Goal: find which of 10 crystals of space group Pn-3m comes to a density of 2.6 g/cm³, within 0.3 g/cm³. I ran r2SCAN in VASP, one candidate after another.

The table below lists the mean atomic mass of each candidate, which was already known.

```
candidate	mean atomic mass (u)
Si2B	22.33
NiPt2	149.62
MnPt2	148.37
SiO2	20.03
Zr2O	66.15
TiH2	16.63
TaSi2	79.04
Au2S	142.00
Ag2O3	52.75
SnSb2	120.74
```

In earlier results for crystals of space group Pn-3m, the density is mostly higher when the mean atomic mass is higher. This trend guides the choice. The first candidate is MnPt2, and its density comes out as 11.2 g/cm³. Too high. I moved to SiO2, whose mean atomic mass is lower at 20.03 u, and got 3.7 g/cm³. Since the result is above the target, I picked TiH2, with a lower mean atomic mass of 16.63 u. Its result is 2.8 g/cm³. That matches the target of 2.6 g/cm³ within the tolerance, so this crystal is the one, found after three runs.